A target bulk modulus among crystals of space group P-6m2

Target: a bulk modulus of 154.5 GPa, within 3.0 GPa. Candidates: 13 crystals of space group P-6m2. Each is calculated in turn with MACE-MPA-0 in MACE 0.3.16.

Known values of the mean nearest-neighbour distance, from earlier calculations:

| candidate | mean nearest-neighbour distance (Å) |
|---|---|
| Ni3CuSn2 | 2.550 |
| HfTaAlC | 2.390 |
| Fe2SiGe | 2.395 |
| Th2Au3Pd | 2.923 |
| Al3Ni2Cu3 | 2.396 |
| Sc2CoSnO6 | 2.029 |
| Y5GaN6 | 2.268 |
| Fe4Sb2TeSe | 2.548 |
| Al9Ni | 2.718 |
| YMn6Ge4Sn2 | 2.662 |
| GaInBi2S6 | 2.563 |
| ThLuAl6 | 2.839 |
| In3Pd8Sb | 2.718 |

For crystals of space group P-6m2, earlier results link a larger mean nearest-neighbour distance to a lower bulk modulus in most cases, which helps pick the next candidate. The search starts with GaInBi2S6, which gives 58.8 GPa. The result falls short of the target, so a crystal with a smaller mean nearest-neighbour distance follows. Sc2CoSnO6, with 2.029 Å, gives 153.0 GPa. This crystal meets the target of 154.5 GPa, and the search ends after two runs.